The task is to pick, from 8 crystals that contain germanium, the one whose effective hole mass is 1.69 mₑ within 0.08 mₑ. We work through the candidates one by one, using PBE in GPAW. From earlier calculations, we already know the minimum direct gap of each candidate. They are listed here.

| candidate | structure | minimum direct gap (eV) |
|---|---|---|
| Zn4SiGeSn2N8 | P1 | 1.135 |
| LiAgGeS3 | P2_1 | 1.541 |
| HfSi2GeO8 | Pmmm | 1.618 |
| ZrGeO4 | Pmn2_1 | 1.768 |
| ZnGeO3 | R3c | 1.320 |
| ZrGeSn2O8 | I-4 | 1.983 |
| Ge2SnS3 | Cm | 1.177 |
| HfGeSn2O8 | Imm2 | 1.484 |

Among crystals that contain germanium, earlier results show that the effective hole mass is mostly larger when the minimum direct gap is larger. This guides our choice of candidate. We start with Zn4SiGeSn2N8. The calculation gives 0.43 mₑ. The result is below the target. Following the rule of thumb, we move to a larger minimum direct gap and choose LiAgGeS3 (1.541 eV), which gives 1.66 mₑ. This crystal matches the target closely enough, and the search is complete.